**Matching a prescribed energy above the bulk within a set of sheets that contain tungsten**

I want to find, among 11 sheets that contain tungsten, one with an energy above the bulk of 0.92 J/m², within 0.01 J/m². I compute the candidates one after another with PET-OMAD-S+D3(BJ) in UPET.

The table below lists the mean nearest-neighbour distance of each candidate, taken from earlier calculations.

```
candidate          form  mean nearest-neighbour distance (Å)
W2SeS3         2 layers                               2.4076
WMoO4      single layer                               2.0162
W3SeS5         2 layers                               2.4019
WMo2S6         2 layers                               2.3820
WMoTeSe3   single layer                               2.5423
WSeS           5 layers                               2.4312
WO2        single layer                               2.0330
W2MoTeS5       2 layers                               2.4185
WMoSe2S2   single layer                               2.4241
W2Mo2SeS7  single layer                               2.3952
WSe2           3 layers                               2.5116
```

For sheets that contain tungsten, earlier results show the mean nearest-neighbour distance and the energy above the bulk mostly rising together: a larger mean nearest-neighbour distance, a higher energy above the bulk. I choose the candidates with this in mind.

For the first candidate, WSeS, the result is 0.96 J/m². The value is above the target. I move to WMo2S6, whose mean nearest-neighbour distance is smaller (2.3820 Å), and obtain 0.92 J/m². This crystal is the one I was looking for, so the search ends here.